Runs with LDA in Quantum ESPRESSO search for the thickness of a film with (110) faces that brings the surface energy of TaC (zinc blende) to 2.533 J/m², within 0.005 J/m². Runs are possible only at 5, 6.7, 8.4 and 10.1 Å.

Starting at 10.1 Å yields 2.637 J/m².

Already at an end of the range, the first run gave a value that is too high. That leaves settings on one side only. Next is 6.7 Å, which gives 2.556 J/m².

Going the same way, the search continues at 5 Å. Result: 2.530 J/m².

Here the search ends, since the result is within the tolerance.